## Finding the strain along [001] under uniaxial stress that gives PbTiO3 (P4mm) a set volume per atom

Target: a volume per atom of 12.41 Å³ for PbTiO3 (P4mm), within 0.01 Å³. Calculations with PBEsol in Quantum ESPRESSO 7.5 search over strain along [001] under uniaxial stress. Runs can be made at -1.5, -0.75, 0, +0.75 and +1.5 % and at no other settings.

Run one: 0 %, with 12.52 Å³.

The value so far is too high. Since stretching a crystal usually gives it more volume, the next run uses -1.5 %, which gives 12.42 Å³.

This is within tolerance of the target, 12.41 Å³, and the search ends after two runs.